Calculations with PBE+D3(BJ), performed in GPAW, are used to find the biaxial strain in the (0001) plane at which InSe (P-6m2) has a band gap of 0.495 eV, allowing a deviation of 0.030 eV. Calculations are available only at the settings -2, -1, 0 and +2 %.

The first run, at 0 %, gives 0.318 eV. This is too low. A single run does not show which way the setting should move, so a second run is made at +2 %. It gives 0.000 eV.

A straight line through the last two runs reaches the target at about −1.1 %. The nearest available setting is −1 %, which gives 0.502 eV. This is close enough to the target of 0.495 eV, and the search stops.

The complete sequence of runs is shown in the table that follows, from first to last.

| strain (%) | band gap (eV) |
|---|---|
| 0 | 0.318 |
| 2 | 0.000 |
| −1 | 0.502 |